Elastic constant C13 across crystals that contain sulfur: finding a crystal with a set value

The task is to find, among 9 crystals that contain sulfur, a crystal whose elastic constant C13 is 38.9 GPa within 1.0 GPa. Each candidate is computed in turn with Stillinger-Weber in LAMMPS 22 Jul 2025.

Earlier calculations give the following values of volume per atom for the candidates.

| candidate | structure | volume per atom (Å³) |
|---|---|---|
| Cd2Hg5S7 | R3m | 25.050 |
| CdHgTeS | P3m1 | 28.990 |
| Zn2SeS | R3m | 21.426 |
| Zn6Te4SeS | P-4m2 | 25.981 |
| Cd3HgTe3S | P3m1 | 31.440 |
| Hg2TeS | R3m | 29.016 |
| Cd2SeS | R3m | 26.230 |
| Hg2SeS | R3m | 26.566 |
| Zn3Hg5Se7S | R3m | 25.594 |

Earlier results for crystals that contain sulfur show that those with a larger volume per atom mostly have a lower elastic constant C13. This guides the choice of the next candidate.

We begin with Zn6Te4SeS and obtain 54.9 GPa.

Too high, then. Next is Cd3HgTe3S, whose volume per atom of 31.440 Å³ is larger, and it yields 29.8 GPa.

By a straight line through the two latest results, the target lies near a volume per atom of 29.461 Å³. Trying Hg2TeS (29.016 Å³) gives 39.0 GPa.

This is the crystal we were looking for, so the search ends.